Goal: find the biaxial strain in the (010) plane at which WMoSi4 (Cmme) has an in-plane stress of 4.6 GPa (±0.9 GPa). All runs used optB88-vdW in CP2K. Runs are only available at -2, -1, +1 and +2 %.

I started at −2 % and got −10.0 GPa.
So far the result is too low. Because more stretching needs more tensile stress, the setting moves to +1 %, which gives 4.4 GPa.
This is within the tolerance, and the search is done.